Among 9 crystals that contain lanthanum, one with a minimum direct gap of 2.9 eV, within 0.1 eV, is sought. The minimum direct gap is calculated for one candidate after another with PBEsol+U in SIESTA. Relaxation of the structures had been carried out beforehand with PBEsol. For every candidate, the mean atomic mass is already available, as listed below.

| candidate | structure | mean atomic mass (u) |
|---|---|---|
| La2MoO6 | I-42m | 52.2 |
| KLaTi2O6 | Pmm2 | 37.0 |
| La2CrO6 | I-42m | 47.3 |
| NaLiLa2Hf4O12 | P1 | 60.7 |
| LaYAl2O6 | I-42m | 37.8 |
| La2WO6 | I-42m | 62.0 |
| NaLiLa2Sn4O12 | Pm | 48.7 |
| LaNbO4 | Pmc2_1 | 49.3 |
| NaLiLa2Ti4O12 | P1 | 34.6 |

The choice is guided by earlier results for crystals that contain lanthanum, in which those with a higher mean atomic mass mostly have a larger minimum direct gap.

NaLiLa2Sn4O12 is calculated first and yields 2.2 eV.

The result falls short of the target, and a candidate with a higher mean atomic mass is therefore chosen, namely NaLiLa2Hf4O12 (60.7 u). It yields 3.8 eV.

A straight line through the last two results places the target at a mean atomic mass of about 54.0 u. Of the remaining candidates, La2MoO6 comes nearest (52.2 u) and gives 3.7 eV.

The result exceeds the target, and a candidate with a lower mean atomic mass is therefore chosen, namely LaNbO4 (49.3 u). It yields 2.9 eV.

This crystal matches the target of 2.9 eV, and the search is stopped.